Selection by transverse speed of sound among crystals of three elements

Among 14 crystals of three elements, a crystal with a transverse speed of sound of 2.851 km/s is sought, within a tolerance of 0.090 km/s. Each candidate is calculated in turn, with MACE-MPA-0 in MACE 0.3.16. The table below lists the volume per atom of the candidates, taken from previous calculations.

| candidate | structure | volume per atom (Å³) |
|---|---|---|
| MgCdO2 | Pm | 14.5 |
| Co2AgMo | P4/mmm | 13.5 |
| NiPtSi | P-62m | 13.3 |
| NbGeO4 | Cmmm | 11.1 |
| BaAgBi | P6_3/mmc | 33.6 |
| Fe3PdN | Pm-3m | 11.3 |
| Sr2MgPd2 | C2/c | 26.4 |
| Pd6Si2Ge | P-6 | 14.8 |
| HfRuN | P3m1 | 13.3 |
| MnCoSb | I-4m2 | 16.8 |
| In2AsP | P3m1 | 28.1 |
| CrBeN2 | P6_3/mmc | 7.3 |
| TaNbO4 | Pmn2_1 | 12.2 |
| MgSnN2 | R3m | 14.6 |

Earlier results for crystals of three elements show that those with a larger volume per atom mostly have a lower transverse speed of sound. This trend guides the choice of candidates here.

Starting with BaAgBi, the result was 1.619 km/s.

The value lies below the target. The next calculation was for Sr2MgPd2, which has a smaller volume per atom (26.4 Å³), and the result was 1.944 km/s.

As the value is too low, the search moved to a smaller volume per atom, choosing MnCoSb (16.8 Å³). The calculation gave 2.763 km/s.

This identifies the crystal in question, and no further candidates were examined.